A search of single layers for a given ionisation energy

Target: an ionisation energy of 9.12 eV, within 0.10 eV, among 10 single layers. Method: HSE06 in VASP 6.6.1, one candidate per run. All calculations start from structures that were relaxed earlier with PBEsol.

The following values of band gap come from earlier calculations on the candidates.

| candidate | band gap (eV) |
|---|---|
| ZrSnSe3S | 0.443 |
| Zr2HfSnO8 | 4.412 |
| ZnBiSbTe4 | 0.757 |
| TiSnS4 | 0.838 |
| NbReWMoS8 | 1.693 |
| GeSn2Se4S2 | 1.184 |
| GeBr2 | 3.150 |
| InClO | 4.262 |
| ZrSnO4 | 4.316 |
| Na2ReI4Br2 | 2.464 |

The choice of candidates is guided by a trend seen in earlier results for single layers: where the band gap is larger, the ionisation energy is mostly higher as well. Starting with ZnBiSbTe4, the calculated ionisation energy is 4.99 eV. The value is too low, so the search turns to a larger band gap: ZrSnO4, at 4.316 eV, gives 9.15 eV. With this the search is complete. This crystal meets the target of 9.12 eV within the tolerance.